Which of 11 crystals that contain phosphorus has a Young's modulus of 73.2 GPa, within 2.0 GPa, is determined by calculating the Young's modulus for one candidate at a time with PET-OMat-S+D3(BJ) in UPET. Values of volume per atom from earlier calculations are available for all candidates. They are given below.

| candidate | volume per atom (Å³) |
|---|---|
| Cd2As3P (C2) | 24.1 |
| Al2GaIn3P6 (P3m1) | 22.8 |
| Al3Tl3SbAs2P3 (P31m) | 26.0 |
| Al2Ga4As3P3 (P3m1) | 21.5 |
| AlGaInP3 (Cm) | 21.9 |
| Al2In2SbAsP2 (Pm) | 25.5 |
| In2AsP (Pmn2_1) | 27.0 |
| In7Sb3As3P (P1) | 30.7 |
| Al4GaAs4P (R3m) | 22.3 |
| AlGa3InAsP4 (Cm) | 21.6 |
| In2SbP (Pmn2_1) | 29.9 |

For crystals that contain phosphorus, earlier results indicate that the Young's modulus is mostly lower where the volume per atom is larger. Candidates are chosen accordingly.

For In7Sb3As3P, the first candidate, a Young's modulus of 59.3 GPa is obtained.

With the result too low, In2SbP is calculated next, as its volume per atom of 29.9 Å³ is smaller. The value obtained is 65.4 GPa.

A smaller volume per atom is sought because the last value is too low. The candidate In2AsP (27.0 Å³) is taken and gives 72.9 GPa.

This result is close enough to 73.2 GPa, and the crystal is taken as the one sought. In total, three runs were made.